**Candidates from crystals of space group P-1 for a given band gap**

Using VASP with HSE06+D3, candidates among 8 crystals of space group P-1 are calculated one by one until one has a band gap of 3.142 eV, within 0.060 eV. The table below gives the mean nearest-neighbour distance of the candidates as found in earlier calculations.

```
candidate	mean nearest-neighbour distance (Å)
PbH22C16Br6N2F2	1.3317
H27C17S	1.1270
Te6H2C7	1.5715
H2C9S2N2Cl2	1.3650
H2C8SNF3	1.2969
H2SeC10O2F4	1.3152
H12C11S	1.1661
H27SeC17	1.1304
```

Earlier results for crystals of space group P-1 show that those with a larger mean nearest-neighbour distance mostly have a smaller band gap. This guides the choice.

Beginning with H27C17S gives 3.561 eV. Since the value is too high, a crystal with a larger mean nearest-neighbour distance is chosen next. This is H12C11S, with 1.1661 Å, and it gives 3.544 eV. The result is above target. Next comes H2C8SNF3, whose mean nearest-neighbour distance is larger at 1.2969 Å, and it gives 3.107 eV. This is the crystal that was looked for, so the search stops here.